Volume per atom of YScV2Si4S4 (I4mm) as a function of biaxial strain in the (001) plane

This section describes a search for the biaxial strain in the (001) plane that brings the volume per atom of YScV2Si4S4 (I4mm) to 15.94 Å³, within 0.03 Å³. All runs use PBEsol in VASP. The set of admissible settings is restricted to 0, +0.8, +1.6 and +2.4 %.

An initial calculation at 0 % yields 15.56 Å³. At this stage the result is too low. It is known that stretching a crystal usually gives it more volume. The search therefore moves to +0.8 %, where the calculated value is 15.74 Å³. Fitting a straight line to the two most recent runs gives an estimate of about +1.69 %. The nearest setting that can be used is +1.6 %, where the result is 15.92 Å³. This result is within the tolerance, and the search ends after three runs.